## Bi2Sb2Te3Se3 (R3m) and the biaxial strain in the (0001) plane needed for a target mean nearest-neighbour distance

This search asks which biaxial strain in the (0001) plane gives Bi2Sb2Te3Se3 (R3m) a mean nearest-neighbour distance of 2.9911 Å, to within 0.0010 Å. Each step is a PBE+D3(BJ) calculation in VASP 6.6.1. We can compute the crystal only at -1, 0, +1 and +2 %.

Starting at 0 %, we get 2.9818 Å. The current value is too low. It is known that stretching a crystal usually moves its atoms apart, so the search shifts to +1 % and finds 2.9912 Å.

The value falls inside the tolerance around the target, which ends the search after two runs. Exactly 2.9911 Å would come, by interpolation between the runs, at about +0.99 %.